**Solving for biaxial strain in the (0001) plane: the band gap of Cs2O (R-3m)**

The task: find the biaxial strain in the (0001) plane at which Cs2O (R-3m) has a band gap of 0.88 eV, to within 0.01 eV. We compute with PBEsol in VASP. Runs are possible at -1, 0, +1 and +2 %, and at no other setting.

The search begins at 0 %, which gives 0.93 eV.

Since the value is too high and the direction unknown, we add a run at +2 %. It returns 0.85 eV.

The linear estimate from the last two runs points to about +1.2 %. We run at +1 %, the closest available setting, and obtain 0.88 eV.

With this run the target 0.88 eV is met within the tolerance. The search is complete after three runs.